The question is at what biaxial strain in the (110) plane the strain normal to the plane of InP (zinc blende) reaches -1.34 %, to within 0.10 %. It is answered by calculations with PBEsol in VASP. For reference, the available settings are -2, -1, +1 and +2 %, and no others.

A first calculation at -1 % comes out at 0.74 %.

+2 % was chosen next because a crystal that is stretched in a plane usually gets thinner across it and the last value was too high. It comes out at -1.30 %. This meets the target of -1.34 % to within the tolerance, and the search ends.